Among 12 crystals that contain lead, a crystal is sought whose formation energy lies within 0.10 eV/atom of −2.57 eV/atom. The formation energy is obtained candidate by candidate from PBEsol calculations in Quantum ESPRESSO 7.5. Earlier calculations provide the mean nearest-neighbour distance for every candidate, as set out in the following table.

| candidate | structure | mean nearest-neighbour distance (Å) |
|---|---|---|
| AlPbP | P3m1 | 2.4869 |
| RhPb2 | I4/mcm | 2.8829 |
| NaPb | P4/mmm | 3.3278 |
| BaPb2S3 | P-3m1 | 3.0086 |
| ScPb2BiO6 | P4/mmm | 2.1976 |
| BaNb2PbO6 | Fm-3m | 2.1978 |
| Ba2TiPbO6 | P4mm | 2.1368 |
| SrZrSnPbO6 | P4/mmm | 2.2093 |
| BaSrPb2O6 | P4/mmm | 2.2994 |
| ZrRuPb2O6 | P4/mmm | 2.1571 |
| CaTa3Pb2O9 | P4/mmm | 2.1604 |
| BaSrPbF6 | P3m1 | 2.5211 |

The choice among the candidates draws on earlier results for crystals that contain lead, in which those with a larger mean nearest-neighbour distance mostly also have a higher formation energy.

The first candidate is BaSrPb2O6, whose formation energy comes out as −1.73 eV/atom. The result lies above the target. Accordingly, Ba2TiPbO6 was selected, whose mean nearest-neighbour distance of 2.1368 Å is smaller. Its calculation yielded −2.50 eV/atom. As this agrees with the target of −2.57 eV/atom, the crystal in question is the one sought, found after two runs.